To find a mean nearest-neighbour distance of 2.57 Å within 0.02 Å among 11 crystals that contain titanium, we calculated the candidates one at a time with PET-OMAD-S in UPET 0.3.1. For each candidate, the mean atomic mass is already available:

```
candidate	structure	mean atomic mass (u)
Ti4CN3	Pm-3m	30.7
HfTiSe4	P-4m2	90.4
BaTi2SnS6	P4/mmm	54.4
YTiN2	P4/mmm	41.2
Sr2ZrTiO6	P4/mmm	41.0
TiPdSi2	Pmn2_1	52.6
Ti2SiGe3	C2	57.0
TiSiGe2N4	I-4	34.7
ZrTi3Ge2	I4mm	63.3
Ti3NbCo12	Cmmm	59.0
Ti2VC2N	P-3m1	30.8
```

The choice is guided by earlier results for crystals that contain titanium, where the mean nearest-neighbour distance is mostly larger when the mean atomic mass is higher.

A first calculation for TiPdSi2 gives a mean nearest-neighbour distance of 2.54 Å. Too low. We move to a higher mean atomic mass and try BaTi2SnS6 (54.4 u), which gives 2.54 Å. Since that is too low, we pick Ti2SiGe3, whose mean atomic mass is higher at 57.0 u. Its result is 2.59 Å. That matches the target of 2.57 Å, so the search ends here.